Which of 11 crystals of space group P-1 had a volume per atom of 15.95 Å³, within 0.30 Å³? To find out, we calculated the volume per atom of one candidate at a time, using PBE+U in VASP.

To guide the search, we used the mean atomic mass, which was already known for all candidates. The table below gives it.

```
candidate   mean atomic mass (u)
Li4CoRh3O8                 32.71
TiNiBiO5                   49.44
Li3Mn4FeO8                 26.53
FeAgBO3                    37.09
Sr2CrMoO6                  41.92
KNa3MnO4                   25.22
KMnTl2F6                   61.68
K4CaCo3F12                 30.06
KCoP2O7                    24.72
Gd2Br3N                    94.70
Cs2CrGe3O9                 45.31
```

Among crystals of space group P-1, a higher mean atomic mass had mostly gone together with a larger volume per atom in earlier results. This pattern helped us decide which candidate to try. Our first calculation was for Gd2Br3N, which gave 29.08 Å³. This was too high, so next we chose a crystal with a lower mean atomic mass: Cs2CrGe3O9, whose mean atomic mass is 45.31 u. It gave 15.85 Å³. That was close enough, and we had found the crystal we were after.